Adjusting the volume per atom to obtain a target pressure for Ag (Pm-3m)

The aim was to find the volume per atom at which the pressure of Ag (Pm-3m) reached -4.1 GPa within 0.4 GPa. This was determined from BLYP calculations in VASP 6.6.1. The grid of settings comprised 19.755, 20.652, 21.55, 22.449, 22.45, 23.347, 24.245 and 25.143 Å³ only.

The search began at 22.45 Å³, where the value was 0.0 GPa. The result was too high. It is known that a smaller volume means a higher pressure. The search therefore moved to 25.143 Å³, and this run gave -4.2 GPa. With this result inside the tolerance, the search ended.